Finding the biaxial strain in the (001) plane at which TeO2 (P4_12_12) reaches a target minimum direct gap

The minimum direct gap of TeO2 (P4_12_12) is to be brought to 4.81 eV, within 0.01 eV. The required biaxial strain in the (001) plane is found by runs with DD-RSH-CAM, done in VASP 6.6.1. A separate method, HSE06, was used earlier to relax the structures. No settings other than 0, +1, +2 and +3 % can be used for the runs.

A first run at +2 % gives 4.77 eV.
Too low a value is obtained. One run does not show the direction. A second run is therefore made at 0 %, with 4.84 eV.
The target is placed at about +0.9 % by a straight line through the last two runs. The run at +1 %, the nearest setting, gives 4.81 eV.
The result is close enough to 4.81 eV, and the search is complete.